# The minimum direct gap of GaP (zinc blende) as a function of the biaxial strain in the (001) plane

To determine the biaxial strain in the (001) plane at which GaP (zinc blende) attains a minimum direct gap of 1.87 eV, within 0.01 eV, a series of PBEsol calculations was carried out in VASP. Only the settings -3, -2, -1 and 0 % can be examined, as the runs are restricted to these values.

At 0 %, the initial run yields 1.82 eV. With the first run placed at one end of the range of settings and its result too low, the remaining candidates all lay on one side, and the following run, at -1 %, gave 1.87 eV. This is close enough to the target of 1.87 eV, and the search ended after two runs.